This search concerns SnO2 (rutile): which strain along [110] under uniaxial stress brings its maximum zone-centre phonon frequency without LO shift to 715.35 cm⁻¹, within 1.00 cm⁻¹? Each run is a calculation with AM05 in VASP 6.6.1. The available settings are limited to -0.8, 0, +0.8 and +1.6 %, and no runs can be made at other values.

A first run is made at 0 %. It gives 729.12 cm⁻¹. The result exceeds the target. To find which way to go, a further run is made at −0.8 %, which gives 737.28 cm⁻¹. By a linear estimate from the last two runs, the target lies near +1.35 %. The closest available setting, +1.6 %, gives 715.61 cm⁻¹. This value meets the tolerance, and no further runs are needed.

For reference, the runs are collected in the following table in the order carried out.

| strain (%) | max. phonon at Γ, no LO shift (cm⁻¹) |
|---|---|
| 0 | 729.12 |
| −0.8 | 737.28 |
| 1.6 | 715.61 |